# Ni3Ag2Sn2 (Cm): setting the volume per atom by adjusting the biaxial strain in the (010) plane

The question was at which biaxial strain in the (010) plane the volume per atom of Ni3Ag2Sn2 (Cm) reaches 15.81 Å³, to within 0.03 Å³. I've tried to answer it with PBEsol calculations in VASP. Bear in mind that the only settings available for runs are -4.5, -3, -1.5 and 0 %.

Starting at 0 %, I obtained 16.23 Å³. So far the value had come out too high. As stretching a crystal usually gives it more volume, the sensible next step was -3 %, and that run gave 15.83 Å³. That falls within the tolerance, so no further runs were needed.